We ask at which share of Ge replaced by Si the maximum zone-centre vibration frequency of GeS2 (P4_2/nmc) reaches 640 cm⁻¹, within 6 cm⁻¹, and answer this with r2SCAN+D3(BJ) calculations in the unnamed plane-wave code. Runs are available at 0, 25, 50, 75 and 100 % and at no other settings.

Our first calculation was done at 100 %. It yields 654 cm⁻¹.

Because the first run was already at a limit of the range and came out too high, the remaining choices all fall on one side. 50 % was next in line and produced 596 cm⁻¹.

Between 50 % and 100 % the result passes the target. A run at 75 %, within that range, gives 638 cm⁻¹.

This is within the tolerance of the target value, so the search ends here after three runs.